### Matching a wanted density within a set of crystals of space group P-42m

Among 13 crystals of space group P-42m, we look for one whose density is 5.7 g/cm³, to within 0.1 g/cm³. Each candidate is calculated separately with PBEsol, using GPAW 26.7.0.

The following table shows the mean atomic mass for all candidates, taken as known.

<table>
<tr><th>candidate</th><th>mean atomic mass (u)</th></tr>
<tr><td>Li2AuAsS4</td><td>51.75</td></tr>
<tr><td>Mn3CuF8</td><td>31.70</td></tr>
<tr><td>TaCu2AgSe4</td><td>91.47</td></tr>
<tr><td>Ga5CuSe8</td><td>74.57</td></tr>
<tr><td>Ag2HgI4</td><td>131.99</td></tr>
<tr><td>Tl5CuSe8</td><td>122.66</td></tr>
<tr><td>ZrHf3S8</td><td>73.60</td></tr>
<tr><td>Cu3AsSe2S2</td><td>60.95</td></tr>
<tr><td>Si5Sn2C</td><td>48.73</td></tr>
<tr><td>TaNbCu6Te8</td><td>104.75</td></tr>
<tr><td>Si14SnPb</td><td>44.94</td></tr>
<tr><td>Mn3NiF8</td><td>31.29</td></tr>
<tr><td>Cu2HgI4</td><td>119.33</td></tr>
</table>

For crystals of space group P-42m, earlier results suggest a simple trend: the mean atomic mass and the density tend to rise together, so a higher mean atomic mass mostly means a higher density. We let this trend guide the search.

We begin with Si5Sn2C, which gives 4.0 g/cm³. We are below the target, and a crystal with a higher mean atomic mass comes next: TaNbCu6Te8, at 104.75 u. Its result is 6.9 g/cm³. A linear estimate gives a mean atomic mass of about 81.57 u. Among the remaining candidates, Ga5CuSe8 comes closest at 74.57 u. It gives 5.3 g/cm³. The result is below the target. We therefore choose a candidate with a higher mean atomic mass, namely TaCu2AgSe4 at 91.47 u, and obtain 6.3 g/cm³. So the search ends without a match. Taking the results so far together with the rule that guided the search, the crystal we want should have a mean atomic mass between 74.57 u and 91.47 u, yet none of the candidates we have not tried falls in that range. The closest we came was Ga5CuSe8, at 5.3 g/cm³.